Matching a target minimum direct gap within crystals of space group R-3m

This search goes through 9 crystals of space group R-3m to find one with a minimum direct gap of 1.17 eV, within 0.09 eV. The minimum direct gap is calculated for one candidate at a time, using PBE in FLEUR. Before these calculations, all structures were relaxed with PBEsol.

We already have the mean atomic mass for each candidate, so we list it here:

```
candidate  mean atomic mass (u)
Cu2S                       53.1
In2BrCl                    86.2
RbTlO2                     80.5
AlAgO2                     41.7
BaCaS2                     60.4
Mg2SeS                     39.9
Cu2Se                      68.7
Cu2O                       47.7
CaZnO2                     34.4
```

For crystals of space group R-3m, earlier results suggest that the mean atomic mass and the minimum direct gap tend to move in opposite directions: a higher mean atomic mass mostly means a smaller minimum direct gap. That guides which candidate to try.

Starting with AlAgO2, we get 2.93 eV. That is too high, so we pick a crystal with a higher mean atomic mass next: RbTlO2, whose mean atomic mass is 80.5 u. It gives 1.15 eV. This crystal meets the target of 1.17 eV within the tolerance, and the search ends.